The target is a formation energy of −1.00 eV/atom, with a tolerance of 0.09 eV/atom, and the candidates are 11 crystals that contain niobium. Their formation energy is calculated individually with SevenNet-0 in SevenNet.

For each candidate, the table below gives the mean nearest-neighbour distance obtained in previous calculations.

| candidate | mean nearest-neighbour distance (Å) |
|---|---|
| TaNb3N4 (C2) | 2.2319 |
| Zr2Hf2TaNbN6 (C2) | 2.2349 |
| Nb2SiC (R-3m) | 2.3394 |
| TaNbC (R3m) | 2.1942 |
| LiNbO3 (R3c) | 1.9424 |
| Zr3Nb3Hg2 (R-3) | 2.7298 |
| TiTaNbCo9 (Amm2) | 2.5404 |
| TaNbAl2O8 (Immm) | 1.9550 |
| Nb2ZnSe6 (P4_2/mnm) | 2.5617 |
| Sr2NbRuO6 (P4/mcc) | 2.1397 |
| Ti2Ta2NbRu5 (P4/mmm) | 2.7090 |

Among crystals that contain niobium, a larger mean nearest-neighbour distance has mostly gone with a higher formation energy in earlier results, and the choice is made accordingly.

The search begins with Nb2ZnSe6. Its formation energy is −0.51 eV/atom. Being above the target, the result points to a crystal with a smaller mean nearest-neighbour distance. For Nb2SiC, with 2.3394 Å, the calculation gives −0.57 eV/atom. The result exceeds the target. The next candidate is therefore TaNb3N4, whose mean nearest-neighbour distance is smaller at 2.2319 Å. Its result is −0.97 eV/atom. Since this crystal matches the target of −1.00 eV/atom, the search concludes with it.